The minimum direct gap of MgCu2SiS4 (I-42m) as a function of the biaxial strain in the (001) plane

The question is at which biaxial strain in the (001) plane the minimum direct gap of MgCu2SiS4 (I-42m) reaches 1.652 eV, within 0.008 eV. Calculations with LDA in GPAW provide the answer. Calculations are available only at 0, +0.75, +1.5 and +2.25 %, so the search is confined to these settings.

A first run at 0 % produces 1.741 eV. With the first run placed at one end of the range of settings and its result too high, the remaining candidates all lay on one side, and the following run, at +0.75 %, gave 1.709 eV. Drawing a straight line through the last two points suggests a setting of about +2.09 %. The calculation at +2.25 %, the nearest possible value, gives 1.637 eV. The target lies between the results at +0.75 % and +2.25 %, so the next calculation is made at +1.5 %, between them. It gives 1.675 eV. No available setting meets the target of 1.652 eV within the tolerance. It falls between the results of the adjacent settings +1.5 % and +2.25 %, of which +2.25 % comes closest with 1.637 eV. Linear interpolation between them places the target at roughly +1.95 %.